We look for the biaxial strain in the (001) plane that brings the volume per atom of BaMnSb2 (I4/mmm) to 30.45 Å³, within 0.05 Å³, using PBE calculations in VASP. Only the settings -2.4, -1.2, 0, +1.2 and +2.4 % are available for runs.

A first run at +2.4 % yields 31.12 Å³. The result so far is too high. As stretching a crystal usually gives it more volume, the search moves to 0 %, which yields 30.77 Å³. By a straight line through the last two points, the target lies at about -2.2 %. -2.4 % is nearest and gives 30.05 Å³. A straight line through the last two runs reaches the target at about -1.1 %. The nearest available setting is -1.2 %, which gives 30.46 Å³. The result is close enough to 30.45 Å³, and the search is complete after four runs.